Which of 15 crystals that contain antimony has a Young's modulus of 153.5 GPa, within 5.0 GPa? We calculate the Young's modulus with r2SCAN+rVV10 in the unnamed plane-wave code, one candidate at a time.

Earlier calculations provide the volume per atom of all candidates, listed here.

```
candidate             volume per atom (Å³)
YPtSb (half-Heusler)                23.523
YNiSb (half-Heusler)                20.899
RuSb2 (Pnnm)                        21.271
Sb2Te2S (R3m)                       29.547
Bi5Sb3 (R3m)                        33.888
SrBiSbO6 (P312)                     15.061
Y2NiPtSb2 (P-4m2)                   22.276
InGe2SbS5 (P3m1)                    22.136
In6SbAs2P3 (P31m)                   27.744
In2SbP (P3m1)                       29.891
AlGaSbAs (R3m)                      25.567
PbSbS2Br (C2/m)                     28.187
Bi5SbTe3Se3 (P3m1)                  32.004
SrSb2O6 (P-31m)                     14.349
Y4Ni3PtSb4 (P-43m)                  21.613
```

For crystals that contain antimony, earlier results suggest that the Young's modulus is mostly lower where the volume per atom is larger. We use this as a guide.

RuSb2 is the first candidate. Its result is 221.0 GPa. The result lies above the target, so we pick PbSbS2Br, whose volume per atom of 28.187 Å³ is larger. Its result is 33.4 GPa. We next take YPtSb, whose volume per atom of 23.523 Å³ is closest to the linear estimate of 23.759 Å³ from the last two results. It gives 140.4 GPa. A linear estimate from the last two results places the target near a volume per atom of 22.952 Å³. The nearest remaining candidate is Y2NiPtSb2 (22.276 Å³), which yields 146.2 GPa. The result is too low. Going to a smaller volume per atom leads us to Y4Ni3PtSb4 (volume per atom 21.613 Å³), with a result of 150.6 GPa. This crystal meets the target within the tolerance, and no further candidates need to be checked.